## Matching a wanted band gap within crystals that contain vanadium

This search runs through 9 crystals that contain vanadium one by one. It stops at a band gap of 3.533 eV, within 0.060 eV. All calculations use r2SCAN0 in VASP. Before these calculations, each structure was relaxed with PBEsol. The table below gives the known mean atomic mass of each candidate.

```
candidate  structure  mean atomic mass (u)
YV2BiO8          I-4                 43.98
VF2           rutile                 29.65
VTl3Se2S2       Fmm2                110.77
VTl3SeS3         R3m                104.90
VTl3Se4        I-43m                122.50
Li2NbVO6        Amm2                 25.37
YV2InO8          I-4                 36.13
VTl3S4         I-43m                 99.04
VTl3Se3S         R3m                116.63
```

The choice is guided by earlier results for crystals that contain vanadium. There, a higher mean atomic mass usually means a smaller band gap. YV2InO8 is calculated first. It gives 4.582 eV. The result is too high. Next is VTl3S4, with a higher mean atomic mass (99.04 u). It gives 3.542 eV. This is the crystal that was looked for. The search took two runs.